Out of 13 crystals of space group P6_3/mmc that contain carbon, we look for one with a density of states near the Fermi level of 0.294 states/eV per atom, within 0.010 states/eV per atom, and compute the density of states near the Fermi level one candidate at a time with LDA in CP2K.

We know the volume per atom of every candidate from earlier calculations. The table shows them.

| candidate | volume per atom (Å³) |
|---|---|
| Zr3C2 | 15.075 |
| Zr2AlC | 16.619 |
| Ti2GaC | 12.978 |
| V2GeC | 11.269 |
| MoC | 10.112 |
| Ti2SnC | 14.143 |
| Ti2GeC | 12.673 |
| V2SnC | 12.828 |
| Ti2AlC | 13.235 |
| V2GaC | 11.333 |
| Zr2InC | 17.488 |
| Zr2TlC | 17.646 |
| V2AlC | 11.389 |

For crystals of space group P6_3/mmc that contain carbon, earlier results tell us something useful: when the volume per atom is larger, the density of states near the Fermi level is mostly lower. So we let the volume per atom steer the search.

1. We begin with V2SnC and get 0.710 states/eV per atom.
2. That lands too high. We choose Zr2TlC, which has a larger volume per atom of 17.646 Å³, and get 0.291 states/eV per atom.

That matches what we want, so this crystal is our answer.